For Na2TiWO6 (R3), the strain along [11-20] under uniaxial stress is to be found at which the mean nearest-neighbour distance equals 1.961 Å to within 0.001 Å. The question is answered by calculations with PBE, using VASP. No settings other than -1.5, -1, -0.5 and 0 % were considered in the calculations.

The first run, at 0 %, gives 1.975 Å. The next run used -1 %, which gave 1.964 Å. This setting was chosen on the side indicated by physics, since stretching a crystal usually moves its atoms apart and the preceding value was too high. The last two runs, joined by a straight line, place the target at about -1.27 %. At -1.5 %, the nearest setting available, 1.961 Å is obtained. This value lies within the tolerance, so the search was concluded after three runs.